This search aims to find the biaxial strain in its plane at which Bi2Te3 (single layer) attains a film height of 7.39 Å, to within 0.01 Å, using PET-OMAD-S calculations in UPET. Because the runs could be performed only at 0, +0.75, +1.5 and +2.25 %, the search for the wanted value is restricted to these settings.

A first calculation at 0 % gives 7.45 Å.

With the first run at a limit of the range and its value too high, the search could move in one direction only. It turned next to +0.75 %, and the result was 7.38 Å. The result falls within the tolerance, which ends the search after two runs.